We sought the biaxial strain in the (001) plane at which the strain normal to the plane of W2MoSi6 (C222) reaches 0.649 %, within 0.060 %, using PBE calculations in SIESTA 5.4.2. The accessible settings are restricted to -1, -0.5, +0.5 and +1 %.

At +0.5 %, the first calculation gave -0.313 %.
So far the result is too low. It is known that a crystal that is stretched in a plane usually gets thinner across it. The search therefore moves to -1 %. There the value is 0.630 %.
This lies within the tolerance of the target value. No further runs are needed.